## Finding the biaxial strain in the (010) plane that gives MnGaFeAs (P2_1) a chosen maximum atomic spin moment

We want to know at which biaxial strain in the (010) plane the maximum atomic spin moment of MnGaFeAs (P2_1) comes to 2.126 μB, allowing a deviation of 0.006 μB. Calculations with LDA in CP2K give the answer. The set of allowed settings is limited to 0, +0.75, +1.5 and +2.25 %.

As a starting point, we take 0 %. The result is 2.052 μB. The first run was made at an extreme setting, and the result was below the target. This leaves settings on one side only. We therefore try +0.75 % next and obtain 2.087 μB. From the last two runs, a linear estimate gives about +1.59 %. The run at +1.5 %, the nearest setting available, yields 2.126 μB. At +1.5 %, with 2.126 μB, the 2.126 μB target is met after three runs.